Finding the biaxial strain in the (0001) plane that gives Nb3Al2Mo3 (R32) a target density

At which biaxial strain in the (0001) plane does the density of Nb3Al2Mo3 (R32) reach 7.94 g/cm³, within 0.02 g/cm³? We answer this with revPBE calculations in GPAW. We can only run the calculation at the following settings: -2, -1, 0, +1 and +2 %.

Our first calculation is at 0 %. It gives 7.79 g/cm³. So far the result is too low. We know that stretching a crystal usually lowers its density, and this tells us which side to move to. The next setting is -2 %, and it gives 7.95 g/cm³. That is within the tolerance, and the search ends here.